For TiSi2 (Fddd), the strain along [010] under uniaxial stress giving a transverse strain of 0.17 %, within 0.02 %, is located through PBE calculations in VASP 6.6.1. Runs are possible only at -2.4, -1.2, +1.2 and +2.4 %.

At +2.4 %, the result is -0.15 %. The current value is too low, and a crystal that is stretched in one direction usually shrinks across it. The search therefore moves to +1.2 %. The result there is -0.08 %. The last two runs, joined by a straight line, meet the target at roughly -3.1 %. The next run is at -2.4 %: 0.17 %. The result lies within the tolerance, and no further runs are needed.